**Screening films that contain germanium by their surface energy**

Our goal is a surface energy of 1.077 J/m², within 0.060 J/m², and the candidates are 11 films that contain germanium. Each is calculated separately with r2SCAN+D3(BJ) using the unnamed plane-wave code. The table below lists, for each candidate, the mean nearest-neighbour distance obtained in earlier calculations.

```
candidate        crystal structure    film  mean nearest-neighbour distance (Å)
Ga2SiGeO7(010)                  Cm   4.1 Å                               1.7601
Ag2HgGeSe4(100)              I-42m   8.8 Å                               2.4451
MgGeN2(11-20)                 P3m1   8.1 Å                               1.8492
ZnGeO3(10-11)                  R-3   4.1 Å                               1.8799
Zr2SiGe(100)                Pmn2_1   5.7 Å                               2.5874
GeO2(10-11)                 P3_121   3.4 Å                               1.8413
ThGeO4(110)               I4_1/amd  12.8 Å                               1.8531
Zn2GeSnAs4(100)                I-4   8.6 Å                               2.4401
SiGeSnN4(100)               P2_1/m  14.2 Å                               1.7953
Ag2GeTeS2(010)                Imm2  17.8 Å                               2.3672
SiGeO4(010)                   Cmmm   6.1 Å                               1.7663
```

Among films that contain germanium, a larger mean nearest-neighbour distance has mostly gone together with a lower surface energy in earlier results, and the search uses this to decide which candidate to try. Taking Ag2GeTeS2(010) first, we obtain 0.417 J/m². Being below the target, the result points toward a smaller mean nearest-neighbour distance, so we calculate ZnGeO3(10-11) (1.8799 Å) and find 1.095 J/m². With that, the search is over, since this crystal matches the target within the tolerance after two runs.